Among 12 films with (100) faces, a crystal with an ionisation energy of 8.2 eV, to within 0.1 eV, was sought. Candidates were calculated one after another with HSE06@PBE, using GPAW 26.7.0. Before these calculations, the structures were relaxed with PBE.

Previously calculated values of the band gap for the candidates were as follows.

| candidate | crystal structure | film | band gap (eV) |
|---|---|---|---|
| AlGaO3(100) | C2/m | 20.9 Å | 4.3 |
| CaH2(100) | Pnma | 14.8 Å | 4.3 |
| MgGeN2(100) | Pna2_1 | 5.6 Å | 2.6 |
| MgBe2Pb2S5(100) | C2/m | 6.4 Å | 1.3 |
| KMgAs(100) | P4/nmm | 4.6 Å | 1.6 |
| AlIn2As3(100) | I-4m2 | 8.5 Å | 1.6 |
| Al4GaP5(100) | I-4 | 17.4 Å | 1.6 |
| Al2O3(100) | C2/m | 17.4 Å | 6.0 |
| SnSiO4(100) | P-42_1m | 4.5 Å | 4.3 |
| LiSiNO(100) | Pca2_1 | 10.5 Å | 5.0 |
| Cd2HgTe3(100) | I-4m2 | 9.4 Å | 1.6 |
| Y2Si3N4O3(100) | P-42_1m | 11.5 Å | 2.9 |

Earlier work on films with (100) faces had shown a general tendency for a larger band gap to accompany a higher ionisation energy, and the search followed this tendency. The first calculation, for AlIn2As3(100), yielded 5.3 eV. As the value fell short of the target, the next candidate was AlGaO3(100), whose band gap was larger at 4.3 eV. The result was 8.1 eV. The crystal was therefore the one sought, and the search concluded.